The biaxial strain in the (0001) plane that brings the Fermi velocity of TcN (NiAs type) to 5.203 ×10⁵ m/s ± 0.040 ×10⁵ m/s is sought, using PBE in FLEUR MaX-R8.1. Runs are possible only at -1.2, 0, +1.2 and +2.4 %.

A first calculation at 0 % yields 5.434 ×10⁵ m/s. The result exceeds the target. A second run at +2.4 %, to find the direction, gives 5.194 ×10⁵ m/s. The result lies within the tolerance, and no further runs are needed.